**Candidates from crystals that contain zinc for a required maximum zone-centre phonon frequency without LO shift**

Candidates: 10 crystals that contain zinc. Wanted: a maximum zone-centre phonon frequency without LO shift of 595.9 cm⁻¹, allowing 10.0 cm⁻¹. Each is calculated in turn with SevenNet-0 in SevenNet. Previously calculated bulk modulus per candidate:

```
candidate           bulk modulus (GPa)
ScZn2Ge (P4/mmm)                    91
Zr6ZnPt (Pm-3)                     101
MgZnCu2O4 (P3m1)                   119
HfZnCu2S4 (I-42m)                   69
Sc2ZnO4 (spinel)                   144
ZnGeAsP (R3m)                       58
Ca3ZnCu2O6 (P2/m)                  114
ZnCd2HgS4 (P3m1)                    54
MgZn5Cd2Te8 (P3m1)                  40
MnZn4S5 (P6_3mc)                    65
```

Past results for crystals that contain zinc: where the bulk modulus is higher, the maximum zone-centre phonon frequency without LO shift is mostly higher too. Choosing candidates on that basis.

Run 1: ScZn2Ge, with a maximum zone-centre phonon frequency without LO shift of 227.5 cm⁻¹.

Too low, so next a crystal with a higher bulk modulus: Sc2ZnO4 (bulk modulus 144 GPa), which gives 594.8 cm⁻¹.

Match found: this is the crystal that was looked for. Search closed.